**Selecting a crystal by its longitudinal speed of sound from among elemental crystals**

Among 15 elemental crystals, one is sought with a longitudinal speed of sound of 5.39 km/s, within 0.20 km/s. Since each longitudinal speed of sound must be calculated with PW91 in VASP, the candidates are taken one by one.

Values of the mean nearest-neighbour distance from earlier calculations are available for all candidates and are listed below.

| candidate | mean nearest-neighbour distance (Å) |
|---|---|
| Ge (diamond) | 2.503 |
| Al (fcc) | 2.862 |
| Ta (bcc) | 2.876 |
| Si (diamond) | 2.368 |
| W (bcc) | 2.763 |
| Ru (fcc) | 2.698 |
| Ir (fcc) | 2.747 |
| Rh (fcc) | 2.713 |
| Ni (fcc) | 2.488 |
| Cu (fcc) | 2.571 |
| Ge (P4_32_12) | 2.529 |
| Au (fcc) | 2.945 |
| Mo (bcc) | 2.741 |
| Pt (fcc) | 2.815 |
| Si (I4/mmm) | 2.355 |

In earlier results for elemental crystals, the mean nearest-neighbour distance and the longitudinal speed of sound mostly move in opposite directions: a larger mean nearest-neighbour distance goes with a lower longitudinal speed of sound. This is used to select the next candidate.

The first candidate is Au, and its longitudinal speed of sound comes out as 3.01 km/s.

The result falls short of the target. The next candidate therefore has a smaller mean nearest-neighbour distance: Ru (2.698 Å), which gives 6.77 km/s.

A straight line through the last two results puts the target at a mean nearest-neighbour distance of about 2.789 Å. Of the remaining candidates, Pt comes nearest (2.815 Å), and it gives 3.93 km/s.

Too low. We move to a smaller mean nearest-neighbour distance and take Rh, whose mean nearest-neighbour distance is 2.713 Å. The result is 6.13 km/s.

According to a straight line through the last two points, the target lies at a mean nearest-neighbour distance of about 2.747 Å. The remaining candidate closest to this is Ir (2.747 Å), giving 5.39 km/s.

With this value the target of 5.39 km/s is met within the tolerance, and this crystal is taken as the one sought.